# Finding the share of B replaced by Al at which BN (zinc blende) reaches the wanted entropy at 298 K

Goal: the share of B replaced by Al at which the entropy at 298 K of BN (zinc blende) reaches 5.63 J/(K·mol of atoms), within 0.30 J/(K·mol of atoms). Calculations with PBEsol in VASP answer this. Runs are possible only at 0, 25, 50, 75 and 100 %.

The first result, at 100 %, is 10.29 J/(K·mol of atoms). Result of the first run: too high, at the end of the range of settings. The search therefore continues on the one remaining side, with 75 %, which gives 8.94 J/(K·mol of atoms). A straight line through the last two runs reaches the target at about 14 %. The nearest available setting, 25 %, gives 5.57 J/(K·mol of atoms). That lies within tolerance of the target of 5.63 J/(K·mol of atoms). The search ends after three runs.